**A crystal with a specified formation energy from among crystals of three elements**

To find a crystal among 12 crystals of three elements with a formation energy of -0.18 eV/atom (within 0.03 eV/atom), candidates were calculated one after another at the PBEsol level using the unnamed code.

The following table collects the mean nearest-neighbour distances of the candidates, which are known from earlier calculations.

<table>
<tr><th>candidate</th><th>structure</th><th>mean nearest-neighbour distance (Å)</th></tr>
<tr><td>HfCoF6</td><td>Fm-3m</td><td>1.999</td></tr>
<tr><td>Al3Ga2As5</td><td>R3m</td><td>2.454</td></tr>
<tr><td>TiNb2C</td><td>P6_3/mmc</td><td>2.368</td></tr>
<tr><td>NiCuSe2</td><td>P3m1</td><td>2.321</td></tr>
<tr><td>PtRhRu2</td><td>P4mm</td><td>2.647</td></tr>
<tr><td>NbVC2</td><td>R-3m</td><td>2.126</td></tr>
<tr><td>TiWGe</td><td>R3m</td><td>2.740</td></tr>
<tr><td>CoNiB2</td><td>Pmn2_1</td><td>1.942</td></tr>
<tr><td>TaNb5Fe7</td><td>R3m</td><td>2.531</td></tr>
<tr><td>Fe3CoNi3</td><td>Imm2</td><td>2.458</td></tr>
<tr><td>Nb2GaC</td><td>P6_3/mmc</td><td>2.329</td></tr>
<tr><td>SrAl2Ag</td><td>P4/mmm</td><td>2.912</td></tr>
</table>

In earlier results for crystals of three elements, crystals with a larger mean nearest-neighbour distance mostly had a higher formation energy as well, which guides the selection here.

A first calculation for SrAl2Ag gives -0.11 eV/atom. With the result above the target, we turned to TiWGe, whose mean nearest-neighbour distance of 2.740 Å is smaller, and found 0.09 eV/atom. The result for TiWGe runs counter to the rule of thumb and lies further from the target, so the mean nearest-neighbour distance does not settle the matter by itself. Being too high, this led us to a candidate with a smaller mean nearest-neighbour distance, namely TaNb5Fe7 (2.531 Å), for which the calculation gives -0.18 eV/atom. This matches the target of -0.18 eV/atom within the tolerance, so this crystal is the one in question.